### Search for a specified band gap in crystals that contain hafnium

Using HSE06@PBE in GPAW, we calculate the band gap of 8 crystals that contain hafnium one by one until a value of 5.25 eV, within 0.09 eV, is found. The geometries entering these calculations had been relaxed with PBE. The candidates and their known mean atomic mass are as follows.

| candidate | structure | mean atomic mass (u) |
|---|---|---|
| ZrHf3Se8 | P-4m2 | 105 |
| Ba2Hf2S3O3 | Fmmm | 78 |
| HfSi2N4 | I-42d | 42 |
| Zr3HfS8 | P-43m | 59 |
| BaHf2SnO6 | P4/mmm | 71 |
| HfCd2SnO6 | R3 | 62 |
| HfCd2SnO6 | I4/m | 62 |
| ZrHf2SnO8 | I-42m | 58 |

Among crystals that contain hafnium, a higher mean atomic mass mostly goes with a smaller band gap, according to earlier results. The search uses this trend. The calculation begins with ZrHf3Se8 and yields 1.05 eV. Since the result falls short of the target, the next candidate has a lower mean atomic mass. This is ZrHf2SnO8 (58 u), which gives 5.28 eV. This crystal is therefore the one sought, found after two runs.